# Finding the uniaxial strain along z at which ZnS (zinc blende) reaches a target pressure

Target: a pressure of -2.2 GPa for ZnS (zinc blende), within 0.1 GPa. Setting to vary: uniaxial strain along z. Each value is calculated with r2SCAN in the unnamed code. The available settings are +0.5, +1, +1.5, +2, +2.5 and +3 %. No other values can be run.

The search begins at +2.5 %, where the value is -1.9 GPa. We try +3 % next, because the value is too high and stretching a crystal lowers the pressure in it. The run gives -2.2 GPa. The result lies within the tolerance, so the search is over.